### Searching crystals that contain silicon for a wanted band gap

Target: a band gap of 1.0 eV, within 0.1 eV, among 8 crystals that contain silicon. Calculations are WC in GPAW, one candidate per run.

Known beforehand for all candidates: the mean atomic mass, as follows.

| candidate | mean atomic mass (u) |
|---|---|
| GaInCdSiAs4 (I-4) | 78 |
| Si7Ge (P-4m2) | 34 |
| Fe6SiGeSn (P-6) | 62 |
| ZrSi5N8 (F-43m) | 25 |
| BeCdSi2As4 (I-4) | 60 |
| SiC (Imm2) | 20 |
| WMoSi3Ge (Amm2) | 73 |
| In2Si (antifluorite) | 86 |

Earlier results for crystals that contain silicon show that those with a higher mean atomic mass mostly have a smaller band gap. I use this to choose the next candidate.

First run: WMoSi3Ge, with a band gap of 0.0 eV. The result is below the target, so I picked BeCdSi2As4, with a lower mean atomic mass of 60 u. Result: 1.0 eV. Close enough to 1.0 eV. This is the one.